This search looks for the pressure at which Sc (hcp) has a density of states near the Fermi level of 1.929 states/eV per atom, within 0.008 states/eV per atom. Each run uses r2SCAN in VASP. Runs are available only at 0, 1.5, 3 and 4.5 GPa.

At 3 GPa, the first run gives 1.825 states/eV per atom. The value is below the target. The direction is not yet known. A second run at 4.5 GPa gives 1.777 states/eV per atom. A straight line through the last two runs reaches the target at about -0.2 GPa. The nearest available setting is 0 GPa. It gives 1.927 states/eV per atom. This meets the target. At 0 GPa, the value is 1.927 states/eV per atom.